Finding the share of Pd replaced by Pt that gives Li2Pd3SN8 (R-3m) a chosen volume per atom

Which share of Pd replaced by Pt gives Li2Pd3SN8 (R-3m) a volume per atom of 10.74 Å³, within 0.01 Å³? Calculations with PET-MAD-S 1.6, carried out in UPET, settle this. Runs can be carried out at 0, 33.3, 66.7 and 100 %, and at no other setting.

At 33.3 %, the first calculation gives 10.62 Å³.

This value is too low. One run does not show which way to move, so a second run is made at 0 %. It gives 10.51 Å³.

Drawing a straight line through the two latest points places the target near 70 %. The run is made at 66.7 %, the nearest available setting, and gives 10.70 Å³.

Since the last step fell short, the setting is pushed further to 100 %. The result is 10.74 Å³.

The target of 10.74 Å³ is thus met within the tolerance. The search ends after four runs.

Table 1 gathers the runs described in this section. Each row corresponds to one run, in the order performed.

| share replaced (%) | volume per atom (Å³) |
|---|---|
| 33.3 | 10.62 |
| 0 | 10.51 |
| 66.7 | 10.70 |
| 100 | 10.74 |